**A target effective hole mass among crystals of space group P-6m2 that contain nitrogen**

Among 11 crystals of space group P-6m2 that contain nitrogen, the task is to find a crystal whose effective hole mass is 0.153 mₑ to within 0.020 mₑ. The effective hole mass is calculated with rev-vdW-DF2, in VASP, candidate by candidate.

The minimum direct gap of each candidate, from earlier calculations, is listed below.

\begin{tabular}{lr}
\hline
candidate & minimum direct gap (eV) \\
\hline
GaB3P2N2 & 0.7 \\
Al2B2AsN3 & 0.6 \\
Al2PN & 0.9 \\
AlB3PN3 & 0.4 \\
AlB3P2N2 & 0.7 \\
AlGaB2N4 & 1.9 \\
GaB5P3N3 & 0.7 \\
AlB5P3N3 & 0.6 \\
Ga2B2AsN3 & 0.7 \\
B4AsN3 & 0.3 \\
AlGa2BN4 & 1.5 \\
\hline
\end{tabular}

In crystals of space group P-6m2 that contain nitrogen, as earlier results show, a larger effective hole mass mostly accompanies a larger minimum direct gap. The search uses this as a guide.

The search starts with GaB5P3N3, which gives 0.193 mₑ. The last result is too high, so a crystal with a smaller minimum direct gap comes next: Al2B2AsN3, at 0.6 eV. It gives 0.160 mₑ. Al2B2AsN3 meets the target with 0.160 mₑ, after two runs.